Finding the pressure that gives CuI (zinc blende) the wanted linear thermal expansion coefficient at 300 K

This page tracks a search: what pressure brings the linear thermal expansion coefficient at 300 K of CuI (zinc blende) to 9.84 ×10⁻⁶/K, to within 0.10 ×10⁻⁶/K? The calculations use LDA in VASP 6.6.1. We can run the calculations only at 0, 0.5, 1 and 2 GPa.

Our first run uses 0 GPa and returns 11.51 ×10⁻⁶/K. We begin at the edge of the range and get a value that is too high. This leaves one direction open, so we continue with 0.5 GPa and obtain 10.66 ×10⁻⁶/K. From the last two runs, a linear estimate gives about 0.98 GPa. The nearest setting we can use is 1 GPa, and it gives 9.91 ×10⁻⁶/K. That is close enough to the target of 9.84 ×10⁻⁶/K, and the search ends.

The following table collects the runs described above in the order in which they were carried out.

```
pressure (GPa)	linear thermal expansion at 300 K (×10⁻⁶/K)
0	11.51
0.5	10.66
1	9.91
```